# Finding the pressure that gives TiWO4 (Cmmm) a chosen density

Let me now determine at which pressure the density of TiWO4 (Cmmm) equals 7.639 g/cm³ to within 0.010 g/cm³. I calculate it with r2SCAN, running the unnamed code. The runs I have available cover 0, 2, 4, 6 and 8 GPa and nothing in between.

I begin at 0 GPa, which gives 7.584 g/cm³.

So far the result is too low, and I know that pressure raises the density. That points me to 2 GPa. It gives 7.641 g/cm³. The result lies within the tolerance of the target, so I am done after two runs.